The task is to find which of 14 crystals that contain potassium has a formation energy of -1.05 eV/atom, within 0.07 eV/atom. We calculate the formation energy one candidate at a time with r2SCAN in VASP.

Earlier calculations supply the mean nearest-neighbour distance for every candidate. The table collects these values.

| candidate | structure | mean nearest-neighbour distance (Å) |
|---|---|---|
| KLaHf2O6 | Fm-3m | 2.218 |
| KPTeH2O3 | Cm | 1.555 |
| K2Zn6O7 | P4_2/mnm | 2.039 |
| KHf2BiS6 | P4/mmm | 2.647 |
| KTaO3 | Pnma | 2.067 |
| K3ScCl4F2 | I4/mmm | 2.454 |
| K2GeSnCl6 | Pm | 2.583 |
| K3NaTeSeO8 | P3m1 | 1.977 |
| K2SeBr3Cl3 | R-3m | 2.689 |
| K5AgSe3 | P-62m | 2.985 |
| KPb2Br5 | I4/mcm | 3.028 |
| K2AgF4 | I4/mmm | 2.278 |
| KHgSb | P6_3mc | 3.048 |
| KSn2AsBr2 | P-6m2 | 3.096 |

Among crystals that contain potassium, those with a larger mean nearest-neighbour distance mostly have a higher formation energy, according to earlier results. We use this to choose the next candidate. First, KPTeH2O3 yields -1.50 eV/atom. To raise the value, we pick a crystal with a larger mean nearest-neighbour distance, K3NaTeSeO8 at 1.977 Å. It gives -1.56 eV/atom. Against expectation, K3NaTeSeO8 shifts the result away from the target. We conclude that mean nearest-neighbour distance alone does not control it and continue. To raise the value, we pick a crystal with a larger mean nearest-neighbour distance, K2AgF4 at 2.278 Å. It gives -2.29 eV/atom. Contrary to the guiding rule, K2AgF4 lands further from the target. The mean nearest-neighbour distance does not decide the outcome alone, and we go on. To raise the value, we pick a crystal with a larger mean nearest-neighbour distance, K5AgSe3 at 2.985 Å. It gives -1.01 eV/atom. This crystal meets the target of -1.05 eV/atom, so the search ends after four runs.